Among 12 crystals that contain hafnium, one with a density of 6.9 g/cm³, within 0.2 g/cm³, is sought. Candidates are calculated one at a time with AM05 in SIESTA.

Each candidate's mean atomic mass is known beforehand and listed below.

```
candidate    structure  mean atomic mass (u)
Hf2TiNbN4         Pmmm                 69.22
Sr2ZrHfS2O4       I4/m                 57.31
ZrHfC2        I4_1/amd                 73.43
HfTiNbN3          P3m1                 60.21
ZrHfS4           I-4m2                 66.33
Hf2TiMoSi8          P2                 60.46
HfMoN2            P3m1                 75.61
Zr3Hf2TaN6        P3m1                 74.64
Hf3TiN4           Pmmm                 79.92
HfTiVN3           P3m1                 53.22
HfTa2NbV2C4         Pm                 78.32
Sr2ZrHfO6         Amm2                 54.09
```

Earlier results for crystals that contain hafnium show that a higher mean atomic mass mostly goes with a higher density. This guides the choice among the candidates.

The search starts with Sr2ZrHfS2O4, whose density comes out as 5.6 g/cm³. To bring the value up, Hf2TiMoSi8 with a higher mean atomic mass (60.46 u) is calculated next: 6.9 g/cm³. This crystal meets the target 6.9 g/cm³ within the tolerance and ends the search after two runs.